Using PBEsol in SIESTA 5.4.2, we calculate the density of 9 crystals that contain copper one at a time until we find one that reaches 5.50 g/cm³ within 0.20 g/cm³.

For each candidate the mean atomic mass is already known, as the following table shows.

```
candidate    structure  mean atomic mass (u)
CoCu2Pt           Pmmm                 95.28
CaCuSO            Pmmm                 37.92
LiCu4Bi2P       P4/mmm                 88.76
CuS               C2/c                 47.80
CuAuO2            R-3m                 73.13
CuPdSn          I4/mmm                 96.23
CuAuSn2           P3m1                124.48
CuSbTe2           R-3m                110.13
CuPd3Sn2Bi2       Pmm2                129.77
```

Earlier results for crystals that contain copper show that those with a higher mean atomic mass mostly have a higher density, and this guides our choice among the candidates.

We start with CuPd3Sn2Bi2, whose density comes out as 10.32 g/cm³. As the last result is too high, we pick CuAuO2, whose mean atomic mass of 73.13 u is lower, and find 8.71 g/cm³. This is too high, so a crystal with a lower mean atomic mass is chosen next: CaCuSO, with a mean atomic mass of 37.92 u. It gives 3.93 g/cm³. If we draw a straight line through the last two results, the target falls at a mean atomic mass of roughly 49.48 u. The closest remaining candidate is CuS, at 47.80 u, which yields 5.13 g/cm³. At this point the search can go no further. The rule we have followed, together with what the calculations have shown, puts the mean atomic mass of the wanted crystal somewhere between 47.80 u and 73.13 u, yet none of the remaining candidates lies there. Of everything computed in the four runs, the value for CuS came closest, at 5.13 g/cm³.